**Which strain along [100] under uniaxial stress gives CaCoO2 (P4/mmm) the maximum atomic spin moment we want?**

I want the maximum atomic spin moment of CaCoO2 (P4/mmm) to come to 1.60 μB, within 0.01 μB, and I search for the strain along [100] under uniaxial stress that achieves this with PBEsol calculations in SIESTA 5.4.2. For this exercise, runs are possible at -2, -1, 0, +1 and +2 % only.

At +1 %, the first result is 1.69 μB. Since the result is too high and one run shows no direction, I add a run at -1 %. It gives 1.63 μB. A straight line through the last two runs reaches the target at about -2.0 %. The nearest setting available is -2 %, and it gives 1.60 μB. That is within the tolerance, which ends the search.